I looked for the biaxial strain in the (110) plane at which the density of ZnGa4CdO8 (F-43m) reaches 6.48 g/cm³, within 0.01 g/cm³, by calculating it with PBEsol in VASP. Only -3.6, -2.4, -1.2 and 0 % can be used as settings.

Starting at 0 %, I obtain 6.32 g/cm³.

I found the value to be too low. As stretching a crystal usually lowers its density, the next setting to try was -2.4 %, and it gave 6.48 g/cm³. That is close enough to the target of 6.48 g/cm³, and no further runs were needed.